Here the shear strain between [100] and [001] serves as the setting to be tuned. The goal is a band gap of 0.615 eV for Sc3GaN4 (P4/mmm), within 0.004 eV, as calculated with r2SCAN in the unnamed plane-wave code. Only the settings 0, +1.2, +2.4 and +3.6 % are accessible in the calculations.

At 0 %, the result is 0.630 eV.

The first run was made at an extreme setting. Its result was too high. This left only the settings on one side as candidates. The next choice was +1.2 %, which gave 0.615 eV. This result lies within the tolerance, so the search ends here.